At which biaxial strain in the (111) plane does NiSe2 (Pa-3) have a strain normal to the plane of −2.1 %, within 0.2 %? The calculations below, done with PET-OMat-S in UPET 0.3.1, answer this. The available settings for runs are -3, -1.5, +1.5 and +3 %, and no others.

At −3 %, the first run gives 3.0 %.

The value so far is too high. Since a crystal that is stretched in a plane usually gets thinner across it, the next run was −1.5 %, which gave 1.5 %.

From a straight line through the last two points, the target falls at about +2.1 %. At +1.5 %, the nearest setting, the result is −1.4 %.

The last step went the right way but not far enough, so the next run is at +3 %, further on. It gives −2.6 %.

There is no setting that meets −2.1 % within the tolerance. The results for the neighbouring settings +1.5 % and +3 % lie on either side of it, and neither is close enough. +3 % is the closer one, at −2.6 %. Joining the two results with a straight line gives about +2.4 % for the target.